We are given 12 crystals of space group Pnma and wish to find one whose Grüneisen parameter lies within 0.03 of 2.37. The Grüneisen parameter is computed for a single candidate at a time, with PET-OMAD-S in UPET. We begin with the bulk modulus of each candidate, known from previous calculations and set out below.

```
candidate	bulk modulus (GPa)
HfPdSi	165
HfNiSi	170
TiSi	145
TlAgTe	43
HfRuSi	187
ZrNiSi	160
ZrPtSi	178
TaPtSi	214
LaGe	62
TiPdSi	166
PbBr2	20
Ca2Si	37
```

We are guided by earlier results for crystals of space group Pnma: within this group, a higher bulk modulus mostly goes with a larger Grüneisen parameter. The first candidate is ZrPtSi, whose Grüneisen parameter comes out at 1.97. That is too low, so we turn to a crystal with a higher bulk modulus: TaPtSi, whose bulk modulus is 214 GPa. It gives 2.36. So this is the crystal we were seeking, and no further candidates need be examined.